The aim is to find the strain along [0001] under uniaxial stress at which the maximum zone-centre phonon frequency without LO shift of MnZnSO (P3m1) reaches 435.4 cm⁻¹, within 0.6 cm⁻¹. Calculations with PBE in VASP are used to answer this. Calculations are available only at the settings -2.25, -1.5, -0.75 and 0 %.

At 0 %, the first calculation yields 428.0 cm⁻¹. The result of the first run, made at an end of the range, is too low. Only settings on one side are left, and -0.75 % comes next, giving 431.9 cm⁻¹. The last two results, joined by a straight line, point to about -1.42 %. Since the nearest available setting is -1.5 %, the next run is made there. It gives 435.5 cm⁻¹. That result is within the tolerance, and the search is complete after three runs.